## Searching among crystals of three elements for a chosen band gap

We go through 10 crystals of three elements one at a time, computing the band gap with LDA in ABINIT, until one lands within 0.090 eV of 1.038 eV.

The mean nearest-neighbour distances of the candidates come from earlier calculations and are listed below.

| candidate | structure | mean nearest-neighbour distance (Å) |
|---|---|---|
| GeSnO4 | F-43m | 1.74 |
| CaMg2Bi2 | P-3m1 | 2.95 |
| Al2AsP | P-4m2 | 2.38 |
| ZrCoBi | half-Heusler | 2.64 |
| InPt5P | P4/mmm | 2.51 |
| TiNbMo2 | Heusler | 2.72 |
| PbZrO3 | cubic perovskite | 2.22 |
| InNiBi | half-Heusler | 2.72 |
| Ga3InP4 | P-43m | 2.37 |
| ZnIn2Se4 | I-4 | 2.47 |

For crystals of three elements, earlier results link a larger mean nearest-neighbour distance to a smaller band gap in most cases. That guides which candidate comes next.

Starting candidate ZnIn2Se4. Result: 0.849 eV.

That is too low, so we move to a crystal with a smaller mean nearest-neighbour distance: Al2AsP, at 2.38 Å. It gives 1.096 eV.

The result meets the target of 1.038 eV, so this crystal is the answer.